Aim: among 13 crystals of three elements, find one with an effective electron mass of 0.233 mₑ (tolerance 0.050 mₑ). Each candidate is calculated in turn with r2SCAN, using VASP.

The candidates and their band gaps, known from earlier runs:

| candidate | structure | band gap (eV) |
|---|---|---|
| Cr2CdS4 | spinel | 1.3 |
| ScAuF4 | R-3m | 0.8 |
| Na3NbS4 | I-43m | 2.1 |
| CdPb4Te5 | C2/m | 0.6 |
| Li6ZnS4 | P6_3mc | 3.5 |
| K3LaCl6 | Fm-3m | 5.2 |
| Mg3NiO4 | Pm-3m | 2.8 |
| Mg7HgTe8 | Pm | 1.7 |
| MgMnO2 | C2/m | 2.2 |
| KClF4 | I4/mcm | 4.0 |
| Ga3In2As5 | Cm | 0.4 |
| Ga5As4P | Imm2 | 1.2 |
| Bi4S3O3 | P2/m | 0.8 |

Earlier results for crystals of three elements show that those with a larger band gap mostly have a larger effective electron mass. Used this to choose the next candidate.

Began with MgMnO2 and got 0.379 mₑ. That is above the target. Moved to a smaller band gap with Mg7HgTe8, at 1.7 eV. Result: 0.198 mₑ. This is the crystal sought (target 0.233 mₑ). Search stopped after two runs.